For TaNbN2 (P2/m), we search for the pressure that brings the lattice parameter c to 7.557 Å, allowing a deviation of 0.005 Å. All runs use PET-OMAD-S in UPET 0.3.1. Only the following settings are available for runs: 0, 3, 6 and 12 GPa.

A first calculation at 12 GPa yields 7.510 Å.

The value so far is too low. Since pressure usually shortens the lattice parameters, the next setting should be 6 GPa. The run at 6 GPa gives 7.554 Å.

Since this is within the tolerance, the search is finished after two runs.